Search among 10 crystals that contain molybdenum for one with a formation energy of -0.47 eV/atom, with a tolerance of 0.10 eV/atom. The formation energy of each candidate is calculated in turn, with r2SCAN in GPAW 26.7.0.

The table below collects the mean nearest-neighbour distance of each candidate, known from previous calculations.

| candidate | structure | mean nearest-neighbour distance (Å) |
|---|---|---|
| NbMo3 | Cmmm | 2.72 |
| CrMoSiC | R3m | 2.15 |
| W3Mo5N8 | P-6m2 | 2.15 |
| HfCdMoO6 | P312 | 1.98 |
| Ti4NbW2MoSi8 | Amm2 | 2.59 |
| Nb3MoO8 | Cmmm | 2.00 |
| MoB | WC type | 2.27 |
| ZrMoSiC | R3m | 2.30 |
| Nb2Mo2Si5Ge3 | Amm2 | 2.66 |
| W7Mo | P-4m2 | 2.60 |

For crystals that contain molybdenum, past results show a larger mean nearest-neighbour distance usually together with a higher formation energy. Candidates are picked accordingly.

The search starts with Nb3MoO8, whose formation energy comes out at -2.62 eV/atom.

The result lies below the target, so the search moves to a larger mean nearest-neighbour distance. Ti4NbW2MoSi8, at 2.59 Å, gives -0.33 eV/atom.

Above target, so the next pick is ZrMoSiC, whose mean nearest-neighbour distance, 2.30 Å, is smaller. Result: -0.42 eV/atom.

That matches the target within tolerance, and the search ends with this crystal.